### A target density among crystals that contain manganese

The question here is which of 9 crystals that contain manganese has a density of 4.302 g/cm³, within 0.400 g/cm³. The density is calculated with WC in SIESTA 5.4.2, one candidate at a time.

The mean atomic mass of each candidate is already known and is listed below.

```
candidate,structure,mean atomic mass (u)
MnFePt2,I-4m2,125.24
MnCuO2,C2/m,37.62
Mn4ZnO8,R-3m,31.78
MnFeCo3Pt3,R-3m,109.10
MnInNi2,Heusler,71.79
Mn2Cd2O7,Fd-3m,40.61
NbMnAlCo,F-43m,58.44
Ca2Mn3O8,C2/m,28.69
MnFeCoNi,Pmmm,57.10
```

Among crystals that contain manganese, a higher mean atomic mass has mostly gone with a higher density in earlier results. We use this to pick the next candidate.

The first candidate is MnFeCoNi, whose density comes out at 8.998 g/cm³. The value is too high, which points to a lower mean atomic mass. The next choice, Ca2Mn3O8 at 28.69 u, yields 4.188 g/cm³. The search therefore ends with this crystal.